Among 9 crystals of space group Pmm2, one was sought whose Debye temperature came to 186.0 K, to within 4.0 K. The candidates were calculated one by one with PBE, using SIESTA.

The volume per atom of each candidate was known from earlier calculations and is listed in the following table.

```
candidate   volume per atom (Å³)
SrCdPCl                   26.502
NaZn2TlF6                 14.210
LuZrHf2                   23.815
LaZrHf2                   25.533
RbLaSeO                   32.348
AlInSbP                   28.209
CaCdPCl                   23.823
Zn2Hg2Te3S                29.635
ZnCdSeS                   25.039
```

Previous results had indicated that, among crystals of space group Pmm2, a larger volume per atom usually meant a lower Debye temperature, and candidates were chosen with this in view.

The search began with LaZrHf2, which gave 203.0 K. The result exceeded the target, and a candidate with a larger volume per atom was chosen, SrCdPCl at 26.502 Å³. This gave 212.4 K. The calculation for SrCdPCl went against the rule of thumb and led away from the target. Evidently more than the volume per atom mattered. The search went on. As the value was above the target, Zn2Hg2Te3S was calculated next, having a larger volume per atom, 29.635 Å³. It gave 184.7 K. This crystal was therefore the one sought, and the search ended after three runs.